The task: find, among 13 crystals of space group P3m1, one with a minimum optical phonon frequency of 71.99 cm⁻¹, to within 2.00 cm⁻¹. Each candidate is calculated separately with PET-OMat-S+D3(BJ) in UPET. From earlier calculations, the bulk modulus of each candidate is known:

```
candidate,bulk modulus (GPa)
ZrVSnS6,39.51
Mo4Te3Se5,50.10
SrGaGeH,52.59
ZnCdTe2,43.03
GeSnSe3S,42.27
Ga4B2Sb3As3,63.87
Cd3TeSeS,47.63
Ga7InTe3Se5,28.39
Si7SnC8,202.39
Cd3HgSeS3,55.27
Mg3TeSeS,46.08
Sn4SeS7,36.24
Ga3InTeSe3,28.28
```

Among crystals of space group P3m1, earlier results link bulk modulus and minimum optical phonon frequency: those with a higher bulk modulus mostly have a higher minimum optical phonon frequency. This helps us pick.

First candidate: Mo4Te3Se5. Result: 17.99 cm⁻¹. The result is below the target. Next: a crystal with a higher bulk modulus, namely Ga4B2Sb3As3 (63.87 GPa). Result: 25.02 cm⁻¹. Since the result is too low, we choose a crystal with a higher bulk modulus. This is Si7SnC8, at 202.39 GPa. Its result is 72.83 cm⁻¹. This crystal meets the target of 71.99 cm⁻¹. The search ends after three runs.